# Setting the lattice parameter a of Ga8As7P (Cm) through the share of Ga replaced by Al

We search for the share of Ga replaced by Al that brings the lattice parameter a of Ga8As7P (Cm) to 13.4532 Å ± 0.0030 Å. All runs use PBE in CP2K. Runs are possible only at 0, 25, 62.5, 75 and 100 %.

The first run, at 100 %, gives 13.3858 Å. The search started at an end of the range. That result is too low. The remaining settings all lie on one side. We run 75 % next and obtain 13.4021 Å. The direction was right, the step too short. We continue to 62.5 % and get 13.4102 Å. The step helped but was not enough. A run further on, at 25 %, gives 13.4375 Å. A linear estimate from the last two runs puts the target near 3 %. We run at 0 %, the closest setting, and get 13.4541 Å. The target is met within the tolerance, and the search is complete.

All runs described above are listed here in order.

```
share replaced (%)    a (Å)
100                 13.3858
75                  13.4021
62.5                13.4102
25                  13.4375
0                   13.4541
```